This section describes a search: at which shear strain between [010] and [100] does the band gap of AlGa2In3P6 (Pm) come to 0.972 eV, within 0.010 eV? The calculations were done with PBEsol, using Quantum ESPRESSO. Only the settings 0, +2.25, +4.5 and +6.75 % can be computed, and the search is restricted to these values.

We start at 0 % and obtain 1.090 eV. Because the first run already sat at the end of the range and came out too high, every remaining setting lies on one side of it. We therefore continued with +4.5 % and obtained 0.971 eV. The result lies within the tolerance, which completes the search after two runs.